A longitudinal speed of sound of 6.0 km/s, within 0.1 km/s, is the target. The 13 candidates are crystals that contain tantalum, and each is calculated individually with PET-MAD-S 1.6 in UPET.

Earlier calculations provide the volume per atom of the candidates. The following table summarises them.

| candidate | structure | volume per atom (Å³) |
|---|---|---|
| Zr2TaSiC4 | P3m1 | 14.293 |
| TaNb | Cmmm | 18.235 |
| LiTaO3 | R3c | 10.474 |
| KTaO3 | cubic perovskite | 12.741 |
| Ta3W | Fm-3m | 17.426 |
| Ta3AgPtW3 | Pmmm | 16.575 |
| TaMo3 | Fm-3m | 16.183 |
| Ti3TaSi4 | Pmmm | 14.759 |
| Ta5NbV2C8 | P2/m | 10.636 |
| Ta2I | C2/m | 21.435 |
| TaNbSbAs | Cm | 19.330 |
| Ta2Nb2PN3 | C2 | 12.152 |
| TaSi4Ge4C | R3m | 19.290 |

Earlier results for crystals that contain tantalum show that those with a larger volume per atom mostly have a lower longitudinal speed of sound. This guides the choice of candidates.

Beginning with KTaO3, the calculated longitudinal speed of sound is 7.0 km/s.

Since the result lies above the target, a crystal with a larger volume per atom is taken next: TaMo3, at 16.183 Å³, which gives 5.0 km/s.

Line through the last two results: volume per atom ≈ 14.462 Å³. Nearest candidate left is Zr2TaSiC4 at 14.293 Å³. It gives 6.5 km/s.

A straight line through the last two points indicates a volume per atom of about 14.923 Å³, and Ti3TaSi4, whose volume per atom of 14.759 Å³ is the nearest among the rest, returns 6.0 km/s.

This value is within the tolerance. The search thus ends after four runs with this crystal.